For V2CuAuSe4 (P-6m2), the pressure is varied until the density of states near the Fermi level equals 0.50 states/eV per atom within 0.02 states/eV per atom. Each run uses PBE in SIESTA 5.4.2. The available settings are restricted to 0, 5, 10 and 15 GPa.

At 0 GPa, the first calculation yields 0.53 states/eV per atom. The first run used the outermost setting and gave a value that is too high. Only settings on one side remain, so the next run uses 10 GPa. It gives 0.40 states/eV per atom.

With the target bracketed by 0 GPa and 10 GPa, the setting 5 GPa is tried next and gives 0.44 states/eV per atom. No available setting meets the target. The neighbouring settings 0 GPa and 5 GPa give results on either side of 0.50 states/eV per atom, both outside the tolerance. Closest is 0 GPa, with 0.53 states/eV per atom. Linear interpolation between the two places the target at about 1.7 GPa.